Which pressure brings YCu (CsCl type) to the wanted change in volume per atom

At which pressure does YCu (CsCl type) reach a change in volume per atom of −4.60 %, within 0.20 %? I worked this out with PBEsol calculations in VASP 6.6.1. Only 1, 2, 3 and 4 GPa are available as settings for these runs.

First I tried 3 GPa and got −3.52 %. Since the value was too high and a single run gives no direction, I tried 4 GPa next and got −4.57 %. This lands close enough to the target of −4.60 %, and the search ended after two runs.